## Finding the biaxial strain in the (010) plane at which AlGaIn6S8 (Amm2) reaches a target mean nearest-neighbour distance

Calculations with MACE-MPA-0 in MACE were used to determine the biaxial strain in the (010) plane at which AlGaIn6S8 (Amm2) attains a mean nearest-neighbour distance of 2.5170 Å, within 0.0005 Å. Only the settings -2.4, -1.2, 0, +1.2 and +2.4 % are accessible in the present set of runs.

Starting from +1.2 %, we obtain 2.5147 Å. At this stage the result was too low. It is known that stretching a crystal usually moves its atoms apart, so +2.4 % was chosen next, giving 2.5173 Å.

Since this result is within the tolerance, no further runs were needed. In total, the search took two runs. Between the runs, interpolation places 2.5170 Å at about +2.26 %.